You wanted to know what strain along [100] under uniaxial stress brings the density of states near the Fermi level of Ti3VSi4 (Pmmm) to 0.677 states/eV per atom, give or take 0.004 states/eV per atom. I ran PW91 calculations in VASP to find out. The crystal structures themselves come from an earlier relaxation with PBEsol. The set-up only allows runs at -2.4, -1.2, 0, +1.2 and +2.4 %, so I can't check any intermediate values.

The first run, at −2.4 %, gave 0.593 states/eV per atom. The opening run took the setting at one limit of the range and fell short. Every remaining candidate therefore lay on one side, and −1.2 % came next, giving 0.608 states/eV per atom.

The last step helped but fell short, so the next run went further, to 0 %. The result was 0.626 states/eV per atom. Going by a straight line through the two most recent runs, the target should lie near +3.4 %. I used the nearest available setting, +2.4 %, which gave 0.679 states/eV per atom. That falls within the tolerance, so no further runs were needed.